Target volume per atom for MgTe (wurtzite): a search over biaxial strain in the (0001) plane

Question: what biaxial strain in the (0001) plane gives MgTe (wurtzite) a volume per atom of 34.473 Å³, within 0.060 Å³? The runs below use PBE as implemented in VASP 6.6.1. Available settings: -1.5, -0.75, 0, +0.75 and +1.5 %. Calculations at other settings are not possible.

My first run is at -0.75 %. It gives 34.152 Å³. My current result is too low, and stretching a crystal usually gives it more volume. I therefore chose 0 % and obtained 34.462 Å³. The value is close enough to 34.473 Å³, so I end the search after two runs.